### Search for a target band gap among crystals that contain lithium

Among 9 crystals that contain lithium, the one with a band gap of 4.04 eV, within 0.20 eV, is sought. Candidates are calculated one after another with PBEsol, using SIESTA 5.4.2.

The table below lists the formation energy of each candidate as obtained in earlier calculations.

```
candidate	structure	formation energy (eV/atom)
LiGaO2	R-3m	-2.11
Li4Al3GaO8	C2	-2.58
Li8TiO6	R-3	-2.25
Li2CuSn	F-43m	-0.33
CaLi4CdGe2	R-3m	-0.37
Li16Ta2N8O	R-3	-1.12
Li4Mg2SiGeO8	Pm	-2.43
LiCu4Bi2P	P4/mmm	0.12
LiTaNCl	P-6m2	-0.94
```

For crystals that contain lithium, a higher formation energy has in earlier results usually been accompanied by a smaller band gap. The next candidate was selected accordingly. CaLi4CdGe2 is calculated first and gives 0.00 eV. The result lies below the target, so Li4Mg2SiGeO8, whose formation energy is lower at −2.43 eV/atom, is calculated next. It yields 4.17 eV. As the result lies within the tolerance, the search ended with this crystal.